Selecting a crystal from crystals that contain magnesium by its band gap

Which of 14 crystals that contain magnesium has a band gap of 3.43 eV, within 0.10 eV? I calculate the band gap with MS2 in GPAW, one candidate at a time. For each candidate, the mean nearest-neighbour distance from earlier calculations is:

| candidate | structure | mean nearest-neighbour distance (Å) |
|---|---|---|
| MgPd | CsCl type | 2.73 |
| MgGeSbAs | I2_12_12_1 | 2.55 |
| LiMgAs | half-Heusler | 2.67 |
| MgBeSe2 | P3m1 | 2.32 |
| MgSiAs2 | I-42d | 2.42 |
| MgAuSn | half-Heusler | 2.78 |
| LaMg | CsCl type | 3.41 |
| LiMg | CsCl type | 2.96 |
| MgSe | wurtzite | 2.57 |
| Mg2C | antifluorite | 2.34 |
| MgCu2Ge | Heusler | 2.63 |
| MgCdTe2 | P-3m1 | 2.98 |
| LiMg2Ge | F-43m | 2.90 |
| Mg2Ge2SbAs2P | C2 | 2.45 |

Earlier results for crystals that contain magnesium show that those with a larger mean nearest-neighbour distance mostly have a smaller value of band gap. I use this to choose the next candidate. First I calculate MgCdTe2 and get 0.18 eV. That is too low, so I take a crystal with a smaller mean nearest-neighbour distance next: MgBeSe2, whose mean nearest-neighbour distance is 2.32 Å. It gives 3.37 eV. That matches the target of 3.43 eV within the tolerance, and I stop after two runs.